**Candidates for a target effective hole mass among crystals that contain cadmium**

This memo records a search among 11 crystals that contain cadmium for an effective hole mass of 0.49 mₑ within 0.01 mₑ, calculating one candidate at a time with r2SCAN in VASP.

Band gap for each candidate, from earlier calculations:

| candidate | structure | band gap (eV) |
|---|---|---|
| Mg2ZnCdHg2Te6 | Pmm2 | 1.1 |
| Cd3TeSeS | Cm | 1.0 |
| MgCd5SeS5 | Cm | 1.7 |
| Cd5Te4Se | I-4m2 | 1.0 |
| Cd5Te4S | R3m | 0.7 |
| ZnCd6HgSe8 | P1 | 0.9 |
| Mg3Cd3As4 | P-43m | 0.4 |
| Mg2CdSe2S | Cmc2_1 | 2.7 |
| Al2CdS2O2 | Imma | 1.7 |
| Cd3Te2S | Cm | 0.7 |
| Zn2Cd2TeSe2S | P2 | 1.1 |

Among crystals that contain cadmium, band gap and effective hole mass mostly rise together in earlier results: a larger band gap goes with a larger effective hole mass. The search uses this. The first candidate is Cd3TeSeS, with an effective hole mass of 0.28 mₑ. To raise the value, a crystal with a larger band gap is taken: MgCd5SeS5, at 1.7 eV. Its result is 0.49 mₑ. This crystal meets the target of 0.49 mₑ within tolerance. The search ends after two runs.